# Finding the biaxial strain in its plane that gives MoS2 (single layer) the wanted minimum direct gap

The question was at which biaxial strain in its plane the minimum direct gap of MoS2 (single layer) reached 1.691 eV, within 0.020 eV. I answered it with calculations using LDA in GPAW. The calculations could only be run at 0, +1.5, +3 and +4.5 %.

My first run was at 0 %. It gave 1.858 eV. The result from the first run, made at an end setting, was too high. Because no setting existed past that end, the search could only continue in one direction, and +1.5 % gave 1.680 eV. Since that was close enough to 1.691 eV, no further runs were needed.